Biaxial strain in the (0001) plane as a handle on the maximum zone-centre phonon frequency without LO shift of BAs (P6_3/mmc)

The question is at which biaxial strain in the (0001) plane the maximum zone-centre phonon frequency without LO shift of BAs (P6_3/mmc) reaches 864.5 cm⁻¹, within 3.0 cm⁻¹. I answered it with LDA calculations in GPAW 26.7.0. For reference, the setup only allows runs at -1, -0.5, 0, +0.5 and +1 %.

Starting at −1 %, the result is 880.8 cm⁻¹. Since the first run used an extreme setting and its value was too high, the search can only move one way from there. The next run, with −0.5 %, gave 863.9 cm⁻¹. This one is inside the tolerance, which ends the search.